Adjusting the density of SrTe (rock salt) by varying the pressure

The task is to find the pressure at which SrTe (rock salt) has a density of 4.995 g/cm³, allowing a deviation of 0.020 g/cm³. To do so, we perform calculations with PBE+D3 in Quantum ESPRESSO. The available settings are limited to 0, 1, 2 and 4 GPa, and the answer must be sought among these.

Our starting point is 2 GPa, which gives 5.113 g/cm³. Our result is too high, and we use what is known to decide the next step. As pressure raises the density, the appropriate setting is 1 GPa. With it we obtain 4.990 g/cm³. The result meets the target of 4.995 g/cm³ within the tolerance, and no further runs are needed. Interpolating between the calculated points, we expect exactly 4.995 g/cm³ at about 1.04 GPa.